Runs with SevenNet-0 in SevenNet are used to find the pressure that brings the volume per atom of ZrHf2Cr3N6 (Amm2) to 10.053 Å³, within 0.020 Å³. Calculations are available only at 0, 4, 8 and 12 GPa.

Starting at 0 GPa, the value is 10.524 Å³. 8 GPa comes next and gives 10.194 Å³. It was chosen because the value so far is too high and pressure lowers the volume per atom.

A straight line through the last two runs reaches the target at about 11.4 GPa. The nearest available setting, 12 GPa, gives 10.058 Å³. At 12 GPa, with 10.058 Å³, the target of 10.053 Å³ is met after three runs.